# Finding the biaxial strain in its plane that gives InSe (single layer) a target electron affinity

At what biaxial strain in its plane does the electron affinity of InSe (single layer) come to 4.633 eV, within 0.030 eV? To find out, we ran vdW-DF-C09 calculations in SIESTA at several settings. Runs are only possible at the following settings: 0, +1.2, +2.4 and +4.8 %.

A first run at 0 % comes out at 4.325 eV.

The first run used the setting at the very end of the range, and its result came out too low. That leaves only the settings on one side of it, so the next run used +2.4 %, which gave 4.614 eV.

With that, the result sits within the tolerance of the target, and the search closes after two runs.